The question is which of 11 crystals of space group Imm2 reaches a lattice parameter a of 4.1300 Å, within 0.0500 Å. Candidates are calculated one after another using revPBE in GPAW 26.7.0. Each candidate is listed with its mean atomic mass, which is already known.

```
candidate   mean atomic mass (u)
Al3As2P                    43.63
AlGaInP3                   50.74
Si3Ge                      39.22
Al2GaSb2As                 73.69
In3SbAsP                   95.35
YAlGaN3                    37.94
Al2GaAsP2                  43.43
Ga3SbAsP                   72.80
Al3SbAsP                   51.43
AlGaInN3                   42.26
ScAlGaN3                   30.61
```

In crystals of space group Imm2, mean atomic mass is a useful guide, since earlier results mostly pair a higher mean atomic mass with a larger lattice parameter a. First candidate: In3SbAsP, with a lattice parameter a of 4.4515 Å. That is too high, so the next candidate should have a lower mean atomic mass: Al2GaSb2As, with 73.69 u, which gives 4.3284 Å. A straight line through the last two results puts the target at a mean atomic mass of about 38.78 u. Of those left, Si3Ge comes nearest (39.22 u) and gives 3.9260 Å. Following a straight line through the last two results, a mean atomic mass of about 56.69 u should fit. Al3SbAsP, with 51.43 u, is the nearest remaining and gives 4.1380 Å. This is the crystal sought, and the search ends.